For SiC (wurtzite), runs with EDIP in LAMMPS 22 Jul 2025 were used to locate the biaxial strain in the (0001) plane that gives a mean nearest-neighbour distance of 1.8796 Å ± 0.0005 Å. The search is restricted to the computed settings, namely -0.75, 0, +0.75 and +1.5 %.

The first run, at +1.5 %, gives 1.8894 Å. As stretching a crystal usually moves its atoms apart, and the value obtained so far was too high, the search continued with +0.75 %. The result was 1.8891 Å.

The last step moved in the right direction but not far enough. The next run, at 0 %, gives 1.8889 Å. The direction was correct, but the target was not yet reached. At -0.75 %, the result is 1.8794 Å. This is within the tolerance, and the search ends here.